The question is which of 13 crystals that contain gallium has a minimum optical phonon frequency of 44.77 cm⁻¹, within 5.00 cm⁻¹. I calculated the minimum optical phonon frequency one candidate at a time with PBEsol in Quantum ESPRESSO. The table below lists the volume per atom of every candidate, as known from earlier calculations.

| candidate | structure | volume per atom (Å³) |
|---|---|---|
| AlGa2N3 | P6_3mc | 11.09 |
| TiGaAu | half-Heusler | 18.16 |
| Ga2InSb3 | Imm2 | 30.43 |
| ScAlGa2N4 | P-4m2 | 11.83 |
| Ga2AsP | P3m1 | 21.37 |
| ScAlGa2N4 | P-42m | 11.84 |
| AlGa2As2N | I-4m2 | 18.38 |
| Al2GaSbP2 | Imm2 | 22.88 |
| HfGaAu | half-Heusler | 19.78 |
| YAlGa2N4 | P-42m | 12.63 |
| Ga2CdO4 | spinel | 11.46 |
| GaAs | wurtzite | 22.66 |
| GaBN2 | R3m | 8.57 |

I chose the next candidate using a trend from earlier results: for crystals that contain gallium, a larger volume per atom mostly means a lower minimum optical phonon frequency.

The first run, on ScAlGa2N4 (P-42m), gives 181.63 cm⁻¹. Since the value is too high, the next choice is Al2GaSbP2, whose volume per atom is larger at 22.88 Å³. The result is 67.54 cm⁻¹. With the value too high, the next candidate is Ga2InSb3, with a larger volume per atom (30.43 Å³). It yields 43.11 cm⁻¹. So this crystal is the answer, after three runs.